The task is to find, among 13 crystals of space group P4/mmm, one with a bulk modulus of 121.04 GPa, to within 6.00 GPa. Each candidate is calculated separately with WC in SIESTA.

Values of the volume per atom for all candidates, known from earlier calculations, are given here.

| candidate | volume per atom (Å³) |
|---|---|
| Na2HgSI | 29.77 |
| CsPbBr2Cl | 39.31 |
| SrCaPBr | 27.73 |
| InCu2Ag | 15.25 |
| LuYN2 | 13.77 |
| LiPSe2 | 18.20 |
| SrSn2Pb | 29.08 |
| PdPt | 14.83 |
| AgAu | 16.86 |
| SrCaPI | 30.19 |
| SrCaPCl | 26.40 |
| Pb2SeS | 27.69 |
| Cd3BN3 | 13.33 |

Within crystals of space group P4/mmm, the bulk modulus has mostly been lower where the volume per atom is larger, according to earlier results. This rule, limited to crystals of space group P4/mmm, steers the choice of candidates. The first candidate is CsPbBr2Cl, with a bulk modulus of 23.72 GPa. The result falls short, and the next choice is SrCaPBr, whose volume per atom of 27.73 Å³ is smaller. It yields 42.77 GPa. Because this is too low, we try LiPSe2, which has a smaller volume per atom (18.20 Å³), and obtain 70.16 GPa. The value is too low. A smaller volume per atom should help, so Cd3BN3 (13.33 Å³) is next. Its result is 121.17 GPa. This is close enough to 121.04 GPa, so this crystal is the answer to the search.